We sought, among 14 crystals of space group P4mm, a crystal with a volume per atom of 26.2 Å³ to within 0.6 Å³. Candidates were calculated one after another with LDA using CP2K.

For all candidates, the mean atomic mass is known in advance, as listed below.

\begin{tabular}{lr}
\hline
candidate & mean atomic mass (u) \\
\hline
CoPO3 & 27.6 \\
Zr3Ti3In2C2 & 67.1 \\
Cd3SnTeSe3 & 102.6 \\
ZrTiPb2O6 & 64.9 \\
In2SbAs & 106.6 \\
CoAsO3 & 36.4 \\
In2SbP & 95.6 \\
CoSbO3 & 45.7 \\
CoBiO3 & 63.2 \\
Y2ScGaN4 & 43.6 \\
Zn2HgBiP & 114.3 \\
CsRbAgBiBr6 & 101.5 \\
Al2CuAg & 56.3 \\
Na2Mg2CS & 23.1 \\
\hline
\end{tabular}

For crystals of space group P4mm, earlier results indicate that the volume per atom is mostly larger where the mean atomic mass is higher. The search made use of this relation.

The calculation for Y2ScGaN4, taken first, gives 12.3 Å³. As the result falls short of the target, we turned to a crystal with a higher mean atomic mass, namely CsRbAgBiBr6 (101.5 u), which yields 34.5 Å³. Since the result is too high, Zr3Ti3In2C2, whose mean atomic mass is lower at 67.1 u, was calculated next, giving 16.4 Å³. Linear estimation from the two most recent results points to a mean atomic mass of about 85.7 u. Among the remaining crystals, In2SbP, with 95.6 u, is closest and gave 24.4 Å³. With the target set at 26.2 Å³, the search did not yield a matching crystal. The rule applied throughout, together with the results obtained, constrains the mean atomic mass of the wanted crystal to lie between 95.6 u and 101.5 u. None of the candidates not yet examined falls in this window, and the best approximation remains In2SbP, with 24.4 Å³.